## Tuning the electron affinity of GaAlN2 (P-4m2) by thickness of a film with (100) faces

For GaAlN2 (P-4m2), the thickness of a film with (100) faces is sought at which the electron affinity equals 3.492 eV within a tolerance of 0.020 eV. The electron affinity is calculated with PBE using VASP 6.6.1. Structural relaxation had been performed separately, with r2SCAN, before the values reported here were computed. Calculations are available only at 4.7, 7.9, 11 and 14.1 Å.

At 7.9 Å, the starting point, the calculation gives 3.641 eV. The value is higher than the target. To establish which way to proceed, a second calculation is performed at 11 Å, which yields 3.546 eV. The direction of the last step was correct, but its size was not sufficient. A run further on, at 14.1 Å, yields 3.492 eV. This satisfies the tolerance. The search therefore ends, having required three runs in total.